At which shear strain between [100] and [010] does the minimum direct gap of Y2ScInN4 (Pmmm) reach 1.71 eV, within 0.01 eV? Calculations with r2SCANh in VASP answer this. The structures used here were relaxed with PBE in advance. The available settings are limited to 0, +2.25, +4.5 and +6.75 %.

First run at +6.75 %: 1.51 eV.

Run one, at the limit of the range, gave too low a value, which leaves the settings on one side. Of these, +2.25 % is next and yields 1.66 eV.

A straight line through the last two runs reaches the target at about +0.7 %. The nearest available setting, 0 %, gives 1.70 eV.

That is close enough to the target, so the search stops here.